Which of 12 point defects in crystals that contain cadmium has a change in volume per atom of 3.3 %, within 0.1 %? We calculate the change in volume per atom with CHGNet 0.3.0+D3(BJ) in the chgnet package, one candidate after another. The following table shows the distance to the site's neighbours of each candidate, taken from earlier calculations.

```
candidate   crystal structure                      defect  mean distance to neighbours (Å)
CdS                  wurtzite                    12.5% Sb                            2.663
ZnCd2S3                  Imm2   I-doped, cell of 30 atoms                            2.915
Cd2SnO4                  Pbam  Ag-doped, cell of 28 atoms                            2.413
BaCd2P2                 P-3m1   O-doped, cell of 30 atoms                            2.654
Cd2HgSeS2                P3m1  As-doped, cell of 36 atoms                            2.611
CdZnS2                   P3m1                    11.1% Sb                            2.646
ZnCd2Cl6                P-3m1                      25% Ga                            2.556
Cd3HgSeS3                P3m1  Sb-doped, cell of 32 atoms                            2.661
ZnCdO2                   P3m1                     12.5% N                            2.020
Zn2CdO3                    R3                     4.17% N                            1.986
CaCdPCl                  Pmm2                     12.5% S                            2.642
MgCd2Te2Se               P3m1  As-doped, cell of 24 atoms                            2.593
```

The choice follows a trend from earlier results for point defects in crystals that contain cadmium: where the distance to the site's neighbours is larger, the change in volume per atom is mostly larger as well.

The search starts at O-doped BaCd2P2, whose change in volume per atom is -0.9 %. We continue with I-doped ZnCd2S3, whose distance to the site's neighbours is larger at 2.915 Å, because the last result is too low. This yields 3.3 %. We reach the target with I-doped ZnCd2S3, at 3.3 %, after two runs.